Finding the thickness of a film with (110) faces at which CdSe (zinc blende) reaches a target minimum direct gap

At which thickness of a film with (110) faces does the minimum direct gap of CdSe (zinc blende) come to 2.230 eV, within 0.040 eV? Calculations with HSE06@PBE, run in GPAW 26.7.0, are used to settle this. These calculations start from structures relaxed in a preceding step with r2SCAN. The available settings are 4.4, 6.6, 8.8 and 11 Å, and runs at any other setting are not possible.

A first calculation at 11 Å yields 1.960 eV. With the starting setting at the edge of what is available and its result below the target, the search can only proceed in one direction. It moves to 8.8 Å, where the calculation returns 2.107 eV. The direction of the last step was right but its size was too small, so 6.6 Å is tried next and gives 2.229 eV. This result lies within the tolerance around the target of 2.230 eV, so the search stops here after three runs.